Selection of a crystal by volume per atom from crystals of space group P6_3/mcm that contain silicon

The aim was to find which of 14 crystals of space group P6_3/mcm that contain silicon had a volume per atom of 17.8 Å³, within 0.3 Å³. The volume per atom was calculated for one candidate at a time with r2SCAN in VASP 6.6.1. Known values of the mean atomic mass for the candidates were as follows.

| candidate | mean atomic mass (u) |
|---|---|
| Zr3Mo2Si3 | 69 |
| Ti3W2Si3 | 74 |
| Ti5Si3 | 40 |
| Mo5Si3 | 71 |
| Y5Si3 | 66 |
| Zr3Ta2Si3 | 90 |
| Ti2Nb3Si3 | 57 |
| Hf3Ti2Si3 | 89 |
| Zr3Ti2Si3 | 57 |
| Ti3V2Si3 | 41 |
| Nb5Si3 | 69 |
| Hf5Si3 | 122 |
| Zr5SiSn3 | 93 |
| Mn5Si3 | 45 |

Earlier data on crystals of space group P6_3/mcm that contain silicon linked a higher mean atomic mass with a larger volume per atom in most cases. This relation, limited to crystals of space group P6_3/mcm that contain silicon, directed the search.

The first candidate was Zr3Mo2Si3, with a calculated volume per atom of 17.0 Å³. The result lay below the target. The next candidate, Ti3W2Si3, had a higher mean atomic mass (74 u) and gave 15.1 Å³. Against expectation, Ti3W2Si3 moved the result away from the target, showing that the mean atomic mass did not account for everything. The search continued. Since the value fell short of the target, Zr5SiSn3 was chosen for its higher mean atomic mass of 93 u. Its result was 21.3 Å³. The last two results, joined by a straight line, pointed to a mean atomic mass of about 82 u. Among the remaining crystals, Hf3Ti2Si3 was closest at 89 u, giving 16.9 Å³. Too low. A higher mean atomic mass was sought, and Zr3Ta2Si3, at 90 u, gave 17.8 Å³. This was the crystal sought, and the search for 17.8 Å³ ended after five runs.